### Thickness of a film with (11-20) faces and the band gap of CaCu2S2 (P-3m1)

The aim is to find the thickness of a film with (11-20) faces at which the band gap of CaCu2S2 (P-3m1) reaches 1.063 eV, within 0.010 eV. This is determined by calculations with LDA in VASP. Before these calculations, the structures had been relaxed with HSE06. Runs are restricted to the settings 3.8, 7.7, 11.5 and 15.4 Å.

At 11.5 Å, the first run yields 1.026 eV.
The result falls short of the target, but one run does not indicate the direction of change. A second run at 15.4 Å gives 1.013 eV.
Since the last step went in the wrong direction, the setting is moved to the other side, to 7.7 Å, giving 1.062 eV.
This result lies within the tolerance, and the search ended.

The following table gives all runs in order of execution.

```
thickness (Å)	band gap (eV)
11.5	1.026
15.4	1.013
7.7	1.062
```